The goal is to find the biaxial strain in the (0001) plane at which the in-plane stress for GaCuS2 (P3m1) comes to 1.629 GPa, within 0.300 GPa. I ran PBEsol calculations in VASP 6.6.1 at several settings. Keep in mind that runs are only possible at -2, -1, +1 and +2 %, so the answer has to be one of those settings.

The first run, at -2 %, gives -3.194 GPa. As the value is too low and more stretching needs more tensile stress, the search shifts to +1 %. That run gave 1.497 GPa. That meets the target: +1 % gives 1.497 GPa, against 1.629 GPa, after two runs.